Using GPAW with r2SCAN+D3(BJ), electron affinity is calculated candidate by candidate to find which of 13 sheets that contain sulfur reaches 5.832 eV within 0.080 eV.

From earlier calculations, the band gap of every candidate is already known and is given in the following table.

```
candidate,form,band gap (eV)
PtSnS4,single layer,1.4
ZrS3,single layer,1.5
In6Se5S,single layer,2.1
Mo2Se3S,2 layers,1.1
PtSnSe2S2,2 layers,1.3
ZrHfTiS6,2 layers,1.0
HfSnSe2S2,single layer,0.3
Hf2TiSe3S3,2 layers,0.5
In6Te2Se3S,single layer,1.9
Bi2Te2S,single layer,1.2
WMo3S8,single layer,1.8
Ga2NiS4,2 layers,1.2
MnS2,2 layers,0.6
```

Earlier results for sheets that contain sulfur indicate that those with a larger band gap mostly have a smaller electron affinity, which is used to guide the search.

Starting with Ga2NiS4 yields 3.656 eV. Next is HfSnSe2S2, whose band gap of 0.3 eV is smaller. Its result is 6.164 eV. Linear estimation from the latest pair suggests a band gap near 0.4 eV, so Hf2TiSe3S3 (0.5 eV) is next, yielding 5.476 eV. Combining the completed calculations with the search criterion places the band gap of the sought crystal between 0.3 eV and 0.5 eV. None of the untested candidates lies within this window. Among the crystals computed so far, HfSnSe2S2 came closest, with 6.164 eV.